The effective hole mass of crystals of four elements and the choice of one crystal to match a target

We searched among 15 crystals of four elements for one with an effective hole mass of 1.46 mₑ, within 0.05 mₑ, calculating the effective hole mass of one candidate at a time with PBE+D3 in GPAW. We took the crystal structures as previously relaxed with PBE. The table below lists the minimum direct gap of each candidate, taken from earlier calculations.

| candidate | structure | minimum direct gap (eV) |
|---|---|---|
| Zn2Be2SeS3 | P3m1 | 2.03 |
| Ca2Zn2SeS3 | P3m1 | 1.57 |
| AlGaTlP3 | Imm2 | 0.74 |
| MgCd2TeSe2 | P3m1 | 0.69 |
| Zn2Cd4Te3Se3 | Cm | 0.47 |
| RbKIBr | P4/mmm | 3.88 |
| Al3Ga2As2P3 | Cm | 1.76 |
| Cs2CdAu4S4 | Ibam | 2.14 |
| GaCuSeS | Cc | 0.36 |
| ZnCd2TeSe2 | P3m1 | 0.53 |
| Mg2Zn3CdO6 | P3m1 | 1.21 |
| MgZnCdTe3 | P3m1 | 0.90 |
| KNaTe2H2 | Pm | 2.17 |
| Ga4In4As3P5 | Cm | 0.31 |
| Al2Ga3InN6 | P3m1 | 1.07 |

For crystals of four elements, earlier results indicated that a larger minimum direct gap mostly went with a larger effective hole mass. We used this to choose among the candidates.

For the first candidate, MgCd2TeSe2, the calculation gave 0.27 mₑ.

Since the value was below the target, the search moved to a larger minimum direct gap with KNaTe2H2, at 2.17 eV, which gave 0.65 mₑ.

The last value fell short of the target, so RbKIBr, with its larger minimum direct gap of 3.88 eV, was calculated next, giving 1.47 mₑ.

The result was within the tolerance of the target, which identified this crystal as the one sought.